Biaxial strain in the (0001) plane as a means of setting the volume per atom of ReWSe2S2 (P-6m2)

Using CP2K 2026.2 at the optB88-vdW level, we search for the biaxial strain in the (0001) plane at which ReWSe2S2 (P-6m2) attains a volume per atom of 19.862 Å³, to within 0.020 Å³. Runs are available exclusively at 0, +0.75, +1.5 and +2.25 %, and no intermediate settings were examined.

The search begins at +2.25 %, where the value is 20.014 Å³.
The result to date is too high. It is established that stretching a crystal usually gives it more volume, so the search continues with +0.75 %, for which a value of 19.706 Å³ is obtained.
A linear estimate based on the last two runs places the target near +1.51 %. The closest setting available is +1.5 %, which yields 19.865 Å³.
This value meets the target within the tolerance, and no further calculations are required.